Searching rhenium-doped crystals that contain silicon for a target change in volume per atom

This search asks which of 11 rhenium-doped crystals that contain silicon reaches a change in volume per atom of -1.4 %, within 0.2 %. The change in volume per atom is computed for a single candidate at each step, with PET-OMat-S in UPET.

Earlier calculations give the distance to the site's neighbours of each candidate, listed below.

| candidate | crystal structure | defect | mean distance to neighbours (Å) |
|---|---|---|---|
| BaSi2 | Pnma | Re-doped, cell of 24 atoms | 2.548 |
| WSiGe | Pmmn | Re-doped, cell of 24 atoms | 2.694 |
| NbSi2 | I4/mmm | Re-doped, cell of 27 atoms | 2.661 |
| W4MoSi10 | Fmmm | Re-doped, cell of 45 atoms | 2.626 |
| SiC | P6_3mc | Re-doped, cell of 32 atoms | 1.992 |
| HfSiO4 | I4_1/amd | Re-doped, cell of 48 atoms | 2.194 |
| PtSi | Pnma | Re-doped, cell of 32 atoms | 2.663 |
| Si3N4 | P31c | Re-doped, cell of 28 atoms | 1.962 |
| NiSi2 | fluorite | Re-doped, cell of 48 atoms | 2.565 |
| Si | diamond | Re-doped, cell of 32 atoms | 2.373 |
| SiO2 | P3_221 | Re-doped, cell of 27 atoms | 1.881 |

Among rhenium-doped crystals that contain silicon, a larger distance to the site's neighbours has mostly gone with a smaller change in volume per atom in earlier results, which helps us decide what to try.

The first candidate is Re-doped Si3N4, with a change in volume per atom of 3.1 %. With the result above the target, the next choice is Re-doped NbSi2, which has a larger distance to the site's neighbours of 2.661 Å. Its result is -1.5 %. That meets the target of -1.4 %, and this crystal is the one we were after.